To find the biaxial strain in the (110) plane at which K2NaScF6 (P4/mmm) has a mean nearest-neighbour distance of 2.237 Å (within 0.001 Å), I did a series of PBE runs with VASP. The set-up only allows runs at -0.8, 0, +0.8 and +1.6 %, so I can't check any intermediate values.

A first calculation at 0 % came out at 2.248 Å.

Because stretching a crystal usually moves its atoms apart, a value that is too high tells you which side of the range to search. I therefore went to −0.8 % and got 2.237 Å.

That falls within the tolerance, so no further runs were needed.